For ZrHf2Ti2N5 (R-3m), we search for the strain along [0001] under uniaxial stress that gives a uniaxial stress of 2.04 GPa within 0.40 GPa. The calculations use MACE-MPA-0 in MACE. Only the settings -1.5, -0.75, +0.75 and +1.5 % are open to calculation.

We start at −0.75 % and obtain −2.23 GPa. The current result is too low. It is known that more stretching needs more tensile stress. The search accordingly steps to +1.5 %, where the value becomes 4.52 GPa. A straight line through the last two runs reaches the target at about +0.67 %. The nearest available setting is +0.75 %, and it gives 2.26 GPa. The result meets the target within the tolerance, and the search stops after three runs.